The question addressed is which biaxial strain in the (0001) plane gives BePdF6 (R-3) a mean nearest-neighbour distance of 1.787 Å to within 0.001 Å. The answer comes from a series of PBE calculations in Quantum ESPRESSO 7.5. Calculations are limited to a fixed set of settings, namely -3.6, -2.4, -1.2 and 0 %.

The initial run is made at 0 % and returns 1.793 Å. The value obtained so far is too high. Because stretching a crystal usually moves its atoms apart, the search moves to -2.4 %, which gives 1.787 Å. With this, the target of 1.787 Å is met within the tolerance, and no further runs are needed.